**Finding the thickness of a film with (010) faces that gives VW2CN2 (Amm2) the wanted mean nearest-neighbour distance**

We're searching for the thickness of a film with (010) faces that gives VW2CN2 (Amm2) a mean nearest-neighbour distance of 2.0395 Å, plus or minus 0.0010 Å, by running PBEsol in VASP at several settings. The set of possible runs is limited to 4.3, 5.7, 7.1 and 8.5 Å.

Our first setting is 7.1 Å, and it gives 2.0657 Å.

We're above the target, and from one run we can't see which way to go. The next run, at 8.5 Å, gives 2.0747 Å.

We moved away from the target, so the next run is on the other side, at 5.7 Å, giving 2.0427 Å.

The last step helped but didn't get us there, so we push on to 4.3 Å, which gives 2.0395 Å.

This is close enough to the target of 2.0395 Å, and we can stop.